Minimum optical phonon frequency across crystals of space group R3m: a search for a target value

The target is a minimum optical phonon frequency of 57 cm⁻¹, with a tolerance of 5 cm⁻¹. We compute candidates from 14 crystals of space group R3m one after the other, using PET-MAD-S 1.6 in UPET. The following table gives the known mean atomic mass of each candidate:

| candidate | mean atomic mass (u) |
|---|---|
| Ge9C | 67 |
| HfTaSiC | 100 |
| Zn3BeSeS3 | 48 |
| TiMoCN | 42 |
| KNbO3 | 36 |
| Cd2SnPb2Te5 | 140 |
| MgRuP2 | 47 |
| Li4MgHg2Ge | 66 |
| AlGa3InSb5 | 96 |
| Ga3InSb2N2 | 74 |
| Si7C3 | 23 |
| ZrHf4CN4 | 87 |
| MgZnTe2 | 86 |
| TlSiP | 88 |

Among crystals of space group R3m, a higher mean atomic mass has mostly gone together with a lower minimum optical phonon frequency in earlier results, and the search makes use of this. The first candidate is Si7C3, and its minimum optical phonon frequency comes out as 100 cm⁻¹. Too high. Next comes MgRuP2, with a higher mean atomic mass of 47 u. We obtain 98 cm⁻¹. This is too high, so we take a crystal with a higher mean atomic mass next: Ga3InSb2N2, whose mean atomic mass is 74 u. It gives 32 cm⁻¹. A straight line through the last two results puts the target at a mean atomic mass of about 64 u. Among the remaining candidates Li4MgHg2Ge comes nearest (66 u), and it gives 43 cm⁻¹. A straight line through the two latest results points to a mean atomic mass near 56 u. Of the candidates left, Zn3BeSeS3 (48 u) fits best. It gives 55 cm⁻¹. The result lies within the tolerance. We take this crystal as the answer and end the search.